Looking for the biaxial strain in the (100) plane that gives TaW3S8 (Cm) a density of 8.20 g/cm³ (within 0.03 g/cm³). Using GFN1-xTB in tblite 0.8.0. The available settings are -2, -1, 0, +1 and +2 %. Nothing in between can be run.

First run at -1 %: 8.38 g/cm³. 0 % is next, because stretching a crystal usually lowers its density and the value so far is too high. It gives 8.25 g/cm³. Step helped, but too small. Continued to +2 %. Value: 7.99 g/cm³. The target sits between 0 % and +2 %. So +1 % next. Value: 8.12 g/cm³. The search ends here. The results for 0 % and +1 % bracket 8.20 g/cm³, but both miss the tolerance. 0 % comes closest with 8.25 g/cm³. A line through the two results hits 8.20 g/cm³ near +0.4 %.